The aim is a density of 4.944 g/cm³ for Cs2SnI6 (Fm-3m), within 0.006 g/cm³, and the setting to vary is the biaxial strain in the (001) plane. Each run is a PBEsol calculation in the unnamed plane-wave code. I can only run the calculation at -1.5, -0.75, 0, +0.75 and +1.5 %, so I will restrict the search to these settings.

At +1.5 % I obtain 4.887 g/cm³.

The current result is too low. I use the fact that stretching a crystal usually lowers its density, so 0 % is the natural next step. It gives 4.941 g/cm³.

That is within the tolerance, so I stop here.